Screening crystals that contain aluminium by effective hole mass

Using PBE in GPAW 26.7.0, we calculate the effective hole mass of 11 crystals that contain aluminium one after another until one reaches 1.65 mₑ within 0.06 mₑ. All crystal structures are relaxed beforehand with LDA. For each candidate, the band gap is known from earlier calculations and appears in the table below.

```
candidate  structure  band gap (eV)
GaAlSb2           Cm           0.42
LaLuAl2O6        R32           5.00
YAlO3            R-3           4.89
AlGa2N3         P3m1           2.61
AlGaIn4N6       P3m1           0.37
AlInS3      P6_3/mmc           1.27
ScAl2InN4       P3m1           1.66
GaAlSb2        F-43m           0.45
AlInO3           R3c           2.67
AlGaSbAs         R3m           0.55
LaAl2BiO6        R32           2.83
```

We rely on earlier results for crystals that contain aluminium, in which a larger band gap mostly accompanies a larger effective hole mass, to select among the candidates. The first candidate, GaAlSb2 (F-43m), gives 0.10 mₑ. This is too low, so we turn to a crystal with a larger band gap: LaAl2BiO6, with 2.83 eV, gives 1.62 mₑ. This crystal is the one sought, and the search ends.